**Candidates for a given band gap among films that contain gallium**

Among 12 films that contain gallium, a crystal with a band gap of 2.0 eV, within 0.1 eV, is sought. Candidates are calculated one after the other with PBE in VASP 6.6.1. Values of mean nearest-neighbour distance from earlier calculations are given below for each candidate.

```
candidate           crystal structure                    film  mean nearest-neighbour distance (Å)
Al2Ga2SbP2N(11-20)                  –   8 Å, N at the surface                               2.1667
Al3Ga2As2P3(100)                 Imm2                   5.9 Å                               2.3833
Al2GaAsP2(11-20)                 P3m1                   7.9 Å                               2.3694
HfGa(11-20)                   WC type                   9.4 Å                               2.8397
Ga2SbAs(11-20)                   P3m1                   6.3 Å                               2.5244
Ga3Sb2P(100)                    I-4m2                   8.5 Å                               2.5272
GaAu(100)                        Pnma                   9.3 Å                               2.6274
Li3Al2GaO6(10-10)                P31m                   9.3 Å                               1.7815
Ga2AsP(100)                    Pmn2_1                   7.9 Å                               2.3763
AlGaSbP(11-20)                      –  8 Å, Sb at the surface                               2.4356
GaBPN(11-20)                      R3m                   4.8 Å                               1.7016
Ga2In3As5(100)                  I-4m2                   6.4 Å                               2.5832
```

Earlier results for films that contain gallium show that those with a larger mean nearest-neighbour distance mostly have a smaller band gap. This trend is used to guide the choice of candidates.

A first calculation was made for Ga2SbAs(11-20), giving 0.5 eV.

To bring the result up, a candidate with a smaller mean nearest-neighbour distance is needed. The next calculation is for Li3Al2GaO6(10-10), with a mean nearest-neighbour distance of 1.7815 Å, and gives 2.0 eV.

Since this crystal meets the target, it is taken as the result of the search, which required two runs.